# A chosen effective hole mass sought among crystals that contain cadmium

Among 8 crystals that contain cadmium, one with an effective hole mass of 0.141 mₑ, within 0.020 mₑ, was to be found. Candidates were calculated one at a time with vdW-DF-cx in SIESTA 5.4.2. From earlier calculations, the following values of band gap are available for the candidates:

```
candidate     structure  band gap (eV)
ZnCdAs4            F222           0.37
Mg2ZnCdSe4           Cm           1.50
MnCdS2               Cm           0.55
Mg2Cd3Hg3S8        P222           1.04
Mg3Zn2CdS6           Pm           2.22
Mg2ZnCdO4          P3m1           0.80
Mg2Cd3Hg3Se8       P222           0.51
Mg2Cd3Hg3Te8       P222           0.58
```

The candidates were chosen with the help of earlier results for crystals that contain cadmium, in which a larger band gap mostly goes together with a larger effective hole mass.

For Mg3Zn2CdS6, the first candidate, the effective hole mass came out as 0.574 mₑ. The result exceeded the target, and Mg2Cd3Hg3S8, whose band gap was 1.04 eV, was chosen for its smaller band gap. It gave 0.311 mₑ. To bring the result down, Mg2Cd3Hg3Te8 was taken next, as its band gap of 0.58 eV is smaller. It gave 0.141 mₑ. The tolerance is met, so this is the crystal that was being looked for.